For Fe5Si3 (P6_3/mcm), we look for the biaxial strain in the (0001) plane at which the net spin moment per atom comes to 0.960 μB within 0.007 μB. All runs use LDA and are done in CP2K. We took structures that had already been relaxed with PBEsol. Runs can be done at -3.6, -2.4, -1.2 and 0 %, but not at any setting in between or beyond.

The search begins at -2.4 %, with a result of 0.886 μB. That is too low, and one run does not show which way to go, so a second run is made at -1.2 %. It gives 0.925 μB.

A linear estimate from the last two runs points to about -0.1 %. We use 0 %, the nearest setting we can run, and obtain 0.963 μB. This lies within the tolerance, and we stop here after three runs.